At which biaxial strain in the (0001) plane does Al3SbAs2 (P3m1) have a mean nearest-neighbour distance of 2.509 Å, within 0.001 Å? To be answered by PBEsol calculations in VASP. Runs are available only at -1, -0.5, 0, +0.5 and +1 %.

At 0 %: 2.505 Å. +1 % was chosen next because stretching a crystal usually moves its atoms apart and the value so far is too low. It gives 2.511 Å. A line through the last two results gives about +0.67 %. Nearest setting is +0.5 %, result 2.508 Å. The result is close enough to 2.509 Å. Search ends.